This search covers 9 crystals of space group R-3m that contain oxygen. The aim is a band gap of 2.246 eV, within 0.100 eV, calculated with PBE+D3(BJ) in the unnamed code, one crystal after another.

The mean nearest-neighbour distances of the candidates come from earlier calculations and are listed below.

```
candidate  mean nearest-neighbour distance (Å)
SnSb2O4                                 2.3359
NiO2                                    1.8774
AgBiO2                                  2.1443
V2Mo2O11                                1.7736
Ta2Mo2O11                               1.8123
Nb2Mo2O11                               1.8117
AlCuO2                                  1.8783
VAuO2                                   2.1476
Ta2W2O11                                1.8225
```

Earlier results for crystals of space group R-3m that contain oxygen show that those with a larger mean nearest-neighbour distance mostly have a smaller band gap. This guides the choice of candidates. We begin the search at AlCuO2, which yields 1.886 eV. Too low. We pick Nb2Mo2O11 with a smaller mean nearest-neighbour distance of 1.8117 Å and obtain 2.227 eV. This is the crystal we want, and the search ends.